Searching crystals that contain calcium for a given product of resistivity and mean free path

Task: among 8 crystals that contain calcium, identify one whose product of resistivity and mean free path is 11.4 ×10⁻¹⁶ Ω m² to within 1.0 ×10⁻¹⁶ Ω m². The product of resistivity and mean free path is obtained with PBEsol calculations in GPAW 26.7.0, one crystal at a time.

We begin with the Fermi velocity of each candidate, known from earlier calculations.

| candidate | structure | mean Fermi velocity (×10⁵ m/s) |
|---|---|---|
| CaGa | Cmcm | 5.3 |
| CaSi | Cmcm | 3.7 |
| CaGa2 | R-3m | 6.9 |
| CaSi2 | R-3m | 4.1 |
| Ca2LiAl | Heusler | 3.5 |
| CaTl | CsCl type | 9.1 |
| CaGe2 | R-3m | 4.6 |
| CaHg | CsCl type | 8.0 |

For crystals that contain calcium, earlier results show the product of resistivity and mean free path is mostly smaller where the Fermi velocity is higher. That points the way.

Starting with Ca2LiAl, the calculated product of resistivity and mean free path is 21.2 ×10⁻¹⁶ Ω m².

Since the value exceeds the target, we choose a higher Fermi velocity: CaGe2 (4.6 ×10⁵ m/s), which gives 52.4 ×10⁻¹⁶ Ω m².

Contrary to the rule of thumb, CaGe2 took the result further from the target. The Fermi velocity alone does not decide the matter, and we go on. Since the value exceeds the target, we choose a higher Fermi velocity: CaTl (9.1 ×10⁵ m/s), which gives 11.7 ×10⁻¹⁶ Ω m².

That matches the target within the tolerance, and the search is complete after three runs.